The question considered here is the biaxial strain in the (110) plane at which Al5As2P3 (I-4m2) attains a mean nearest-neighbour distance of 2.3861 Å, with a tolerance of 0.0009 Å. Calculations with PET-OMat-S+D3(BJ), carried out in UPET 0.3.1, are used to answer it. Calculations are available only at -2.25, -1.5, -0.75 and 0 %.

The search begins at −1.5 %, where the result is 2.3801 Å.

The value obtained so far is too low. Since stretching a crystal usually moves its atoms apart, the next setting is −0.75 %, which gives 2.3859 Å. The result meets the target of 2.3861 Å within the tolerance, so the search stops after two runs.